# Search among crystals of space group P2/m for a target quasiparticle mass enhancement

The quasiparticle mass enhancement of 9 crystals of space group P2/m is calculated one candidate at a time, with PBEsol+DMFT in w2dynamics 1.1.5 on the bands of Quantum ESPRESSO 7.5, until one reaches 1.13 within 0.02. Before these calculations, each structure was relaxed with r2SCAN. DMFT describes the paramagnet at 600 K. Earlier calculations provide the maximum lasting d-shell moment listed below for each candidate.

\begin{tabular}{lr}
\hline
candidate & max. lasting moment of a d shell (μB) \\
\hline
Al5Co2NiIr2 & 0.221 \\
Al7Ni5Pt2 & 0.044 \\
Cu2PdPtO4 & 0.562 \\
NbMoAs4 & 0.136 \\
HfTiO & 0.075 \\
Al7Co3Ni2Pt2 & 0.405 \\
VMoC & 0.108 \\
Al7Co5Pt2 & 0.390 \\
Co2CuPtO4 & 0.221 \\
\hline
\end{tabular}

Within crystals of space group P2/m, earlier results show maximum lasting d-shell moment and quasiparticle mass enhancement mostly rising together, a larger maximum lasting d-shell moment with a larger quasiparticle mass enhancement. This guides the search.

Al7Co5Pt2 is calculated first and gives 1.65.

This is too high, so the next candidate has a smaller maximum lasting d-shell moment: VMoC, with 0.108 μB. It gives 1.16.

The last two results, joined by a straight line, suggest a maximum lasting d-shell moment of about 0.091 μB. The nearest candidate still available is HfTiO at 0.075 μB. It gives 1.15.

This is within the tolerance, and the search stops at this crystal after three runs.